Among 10 crystals of space group R-3m, one with a bulk modulus of 18.9 GPa (within 0.8 GPa) is sought. Candidates are calculated one after the other with rVV10 in the unnamed plane-wave code. Earlier calculations provide formation energy for all candidates, as summarised below.

```
candidate   formation energy (eV/atom)
GeSn3I8                         −0.837
Sc2GeTe4                        −0.831
MgGa2Se4                        −0.753
Sb2TeSe2                        −0.182
Hf3TiTe8                        −0.709
CdI2                            −0.913
As2Te2Se                        −0.052
GeSnSb4Te8                      −0.146
Ge3SnI8                         −0.755
Ga2TeSe2                        −0.305
```

Since earlier results for crystals of space group R-3m show that a higher bulk modulus is mostly found together with a higher formation energy, the candidates were chosen accordingly.

For As2Te2Se, taken as the first candidate, 37.6 GPa is obtained. This is too high, so a crystal with a lower formation energy is taken next: Ge3SnI8, with a formation energy of −0.755 eV/atom. It gives 18.7 GPa. The result lies within tolerance, so this is the crystal being searched for.